**Which of the crystals of space group P-43m that contain sulfur has the required volume per atom**

Among 10 crystals of space group P-43m that contain sulfur, we want the one whose volume per atom lies within 0.500 Å³ of 24.426 Å³. We calculate the volume per atom for one candidate at a time with SevenNet-0, using SevenNet.

We already have the mean atomic mass for all candidates, as listed here.

\begin{tabular}{lr}
\hline
candidate & mean atomic mass (u) \\
\hline
Cd4Se3S & 90 \\
Mg4Se3S & 46 \\
Zn3CdS4 & 55 \\
Cu4SO & 50 \\
BeCu3S4 & 41 \\
Hg4Se3S & 134 \\
ZnCd3S4 & 66 \\
TaCu3S4 & 62 \\
Zn4Se3S & 66 \\
Cd4SeS3 & 78 \\
\hline
\end{tabular}

Earlier results for crystals of space group P-43m that contain sulfur show that those with a higher mean atomic mass mostly have a larger volume per atom. We use this to guide the choice of the next candidate.

We start with Cd4SeS3. It gives 27.163 Å³. Too high. We move to a crystal with a lower mean atomic mass, namely TaCu3S4 (62 u), which gives 21.201 Å³. To bring the value up toward the target, we try a higher mean atomic mass. ZnCd3S4, at 66 u, gives 24.646 Å³. This is close enough to the target, and the search among the candidates ends here after three runs.